## Matching a required minimum direct gap within a set of crystals of space group R-3m

This search looked for a crystal among 11 crystals of space group R-3m whose minimum direct gap was 2.777 eV to within 0.080 eV. Each candidate was calculated separately with rSCAN in VASP 6.6.1. These calculations started from structures that had already been relaxed with r2SCAN.

Each candidate is listed below with its mean atomic mass, which was known before the search.

```
candidate   mean atomic mass (u)
Zn2GaIn3O8                 48.07
NaPt2S3                    84.89
ScAgO2                     46.21
NaYS2                      44.00
YAgO2                      57.19
AlAgO2                     41.71
GaIn3Cd2O8                 54.79
CsPt2S3                   103.21
RbPt2S3                    95.30
Ba3Nb2O8                   55.83
NaBiS2                     74.02
```

The choice was guided by earlier results for crystals of space group R-3m: in most of them, a higher mean atomic mass came with a smaller minimum direct gap.

NaPt2S3 was calculated first and gave 1.209 eV.

The value was too low. The search moved to a lower mean atomic mass with Ba3Nb2O8 (55.83 u), which gave 5.386 eV.

A straight line through the last two results put the target at a mean atomic mass of about 73.98 u. Of the remaining candidates, NaBiS2 came nearest, with 74.02 u, and it gave 1.934 eV.

Being too low, the value called for a crystal with a lower mean atomic mass. YAgO2, at 57.19 u, was chosen and gave 3.516 eV.

The search ended without a match. Based on the results so far and the rule that guided the search, the wanted crystal was expected to have a mean atomic mass between 57.19 u and 74.02 u, but none of the untried candidates fell in that range. The closest result was that of YAgO2, at 3.516 eV.